This section looks for a formation energy of -2.3254 eV/atom, to within 0.0900 eV/atom, among 12 crystals that contain magnesium. The formation energy of each candidate is computed separately with MACE-MPA-0 in MACE.

Earlier calculations give the mean nearest-neighbour distance for every candidate, as shown in the following table.

```
candidate           mean nearest-neighbour distance (Å)
MgZnO2 (R3m)                                      1.992
MgZn2CdTe4 (P3m1)                                 2.748
Mg3ZnSe4 (P-6m2)                                  2.578
Mg2ZnCd3O6 (C2/m)                                 2.218
MgSi2SnO7 (C2)                                    1.716
MgAl2Ga (I-4m2)                                   2.930
MgMn2Ir (Ama2)                                    2.698
Mg2Ge (I4/mcm)                                    2.837
RbMgBO3 (P6_3/mmc)                                1.764
MgScPtSi (P6_3mc)                                 2.660
MgZn3Cd2O6 (C2)                                   2.036
Mg4HgO5 (R-3m)                                    2.155
```

Earlier results for crystals that contain magnesium show that those with a larger mean nearest-neighbour distance mostly have a higher formation energy. This trend guides the choice of candidates. For the first candidate, MgZn2CdTe4, the formation energy comes out as -0.5821 eV/atom. This lies above the target. With its smaller mean nearest-neighbour distance of 1.992 Å, MgZnO2 is calculated next and gives -2.1623 eV/atom. Being above the target, this calls for a smaller mean nearest-neighbour distance. RbMgBO3, at 1.764 Å, gives -2.3871 eV/atom. This result lies within the tolerance, so this crystal is the one looked for.